### Screening films with (11-20) faces for a target ionisation energy

The search is for a crystal among 10 films with (11-20) faces whose ionisation energy is 4.75 eV within 0.09 eV. Calculations with r2SCAN in the unnamed code are done for one candidate at a time. The following table lists the previously calculated band gap of each candidate.

```
candidate          crystal structure    film  band gap (eV)
AlGa2SbAs2(11-20)               P3m1   6.2 Å           0.47
HgCdTe2(11-20)                  P3m1   9.2 Å           1.48
MgCdSeS(11-20)                  P3m1   4.2 Å           3.26
YAlInN3(11-20)                  P3m1   6.5 Å           0.25
La2O3(11-20)                   P-3m1   5.9 Å           2.81
ZnCdTe2(11-20)                  P3m1  13.3 Å           1.94
MgZn2N2(11-20)                 P-3m1   6.6 Å           0.98
InHgPSe(11-20)                   R3m  10.5 Å           1.08
ScInCdO4(11-20)                  R3m   3.5 Å           2.41
ZnAlPS(11-20)                    R3m   9.6 Å           2.14
```

Among films with (11-20) faces, band gap and ionisation energy mostly rise together according to earlier results. This trend was used to pick the next candidate.

The search begins with InHgPSe(11-20). Its ionisation energy comes out as 5.55 eV. The value is too high. A candidate with a smaller band gap, YAlInN3(11-20) at 0.25 eV, was calculated next and yields 3.90 eV. The linear estimate based on the last two points gives a band gap of about 0.68 eV. Among the candidates not yet calculated, AlGa2SbAs2(11-20) is closest at 0.47 eV. It gives 5.23 eV. No crystal meeting the criterion was identified in three runs. The required band gap is estimated to lie between 0.25 eV and 0.47 eV, judging from the results obtained and the rule followed in the search. None of the candidates not yet computed has a value in that range. The best result was recorded for AlGa2SbAs2(11-20): 5.23 eV.